Pressure needed for a chosen volume per atom in Hf2TiVN4 (P4mm)

We looked for the pressure at which the volume per atom of Hf2TiVN4 (P4mm) comes to 10.49 Å³, allowing a tolerance of 0.01 Å³. Each run used r2SCAN in VASP 6.6.1. Bear in mind that we can only look at 0, 2, 4 and 8 GPa, since those are the settings for which runs can be done here.

At 0 GPa, the starting point, the result is 10.52 Å³. The value so far is too high. Since pressure lowers the volume per atom, the next setting to try is 2 GPa, which gives 10.45 Å³. No setting reaches the target within the tolerance. The target of 10.49 Å³ lies between the results for 0 GPa and 2 GPa, which are neighbours, but neither is close enough. The nearer one is 0 GPa, with 10.52 Å³. A straight line between the two results would hit the target at about 0.9 GPa.